Out of 12 crystals that contain aluminium, the aim was to find one with a minimum direct gap of 1.0 eV, allowing 0.2 eV. Candidates were calculated one after another with mBJ in VASP 6.6.1. All crystal structures had been relaxed beforehand with PBE.

The known mean atomic mass of each candidate is given below.

<table>
<tr><th>candidate</th><th>structure</th><th>mean atomic mass (u)</th></tr>
<tr><td>Al2BiAs</td><td>R3m</td><td>84</td></tr>
<tr><td>AlN</td><td>wurtzite</td><td>20</td></tr>
<tr><td>LuAl2BiO6</td><td>R3</td><td>53</td></tr>
<tr><td>AlGa5N6</td><td>R3</td><td>38</td></tr>
<tr><td>LiMg6AlO8</td><td>P4/mmm</td><td>19</td></tr>
<tr><td>Al2Ga3Sb2As3</td><td>I-4m2</td><td>73</td></tr>
<tr><td>Sc2Al2GaN5</td><td>C2/m</td><td>28</td></tr>
<tr><td>AlGaCu2O4</td><td>P-3m1</td><td>36</td></tr>
<tr><td>Al4SbAs2P</td><td>P-42m</td><td>51</td></tr>
<tr><td>HfAl2PbO6</td><td>Imm2</td><td>54</td></tr>
<tr><td>Al2Ga3Sb2As3</td><td>Imm2</td><td>73</td></tr>
<tr><td>LuScAlGaO6</td><td>Cm</td><td>41</td></tr>
</table>

Among crystals that contain aluminium, earlier results showed that the minimum direct gap was mostly smaller where the mean atomic mass was higher. The search followed this trend.

We began with LiMg6AlO8 and obtained 5.8 eV. Since the last result was too high, a candidate with a higher mean atomic mass was taken. For Al2Ga3Sb2As3 (I-4m2) (73 u), 1.0 eV was obtained. The result was within the tolerance of the target, which identified this crystal as the one sought.